Using GPAW with PW91, I searched for the share of Ga replaced by Al at which the lattice parameter a of GaAs (zinc blende) comes to 5.7444 Å, within 0.0020 Å. For this check, the available settings are 0, 25, 50, 75 and 100 %, so the answer has to come from one of those.

Run 1 at 0 % comes out at 5.7601 Å. First run: an extreme setting, and the value is too high. There is nothing further out in that direction, so the search moves the other way. 25 % gives 5.7522 Å. A linear estimate gives about 50 %. The closest available setting is 50 %, with 5.7443 Å. Good enough. The search ends here, after three runs in total.